At which pressure does the mean nearest-neighbour distance of SiC (P6_3mc) reach 1.8635 Å, within 0.0020 Å? This is determined by calculations with PBEsol in VASP. No settings other than 0, 4, 8 and 12 GPa were considered in the calculations.

The search is started at 0 GPa, where 1.8856 Å is obtained.

The next run used 8 GPa, which gave 1.8645 Å. This setting was chosen on the side indicated by physics, since pressure usually brings the atoms closer together and the preceding value was too high. This value lies within the tolerance, so the search was concluded after two runs.